LDA calculations in SIESTA, one candidate at a time, are used to find which of 8 crystals that contain sulfur has a density of 7.1 g/cm³ to within 0.1 g/cm³. Candidates with their known mean atomic mass:

```
candidate    structure  mean atomic mass (u)
ZnCu3S4          P-43m                    48
Al8Te3Se3S2         Pm                    56
SnPb2S3           Immm                   105
Mg2SnPb2S5         R3m                    74
Zr2Se3S           P3m1                    75
ZrSnSeS3          P3m1                    64
SnS2              R-3m                    61
NbMoSe3S          P3m1                    76
```

Earlier results for crystals that contain sulfur show that those with a higher mean atomic mass mostly have a higher density. This guides the choice of the next candidate. Starting with ZnCu3S4: 4.6 g/cm³. Too low. NbMoSe3S, whose mean atomic mass is 76 u, is higher in mean atomic mass and gives 6.5 g/cm³. Too low, so a crystal with a higher mean atomic mass is next: SnPb2S3 (mean atomic mass 105 u). It gives 7.1 g/cm³. This crystal matches the target within the tolerance, which ends the search after three runs.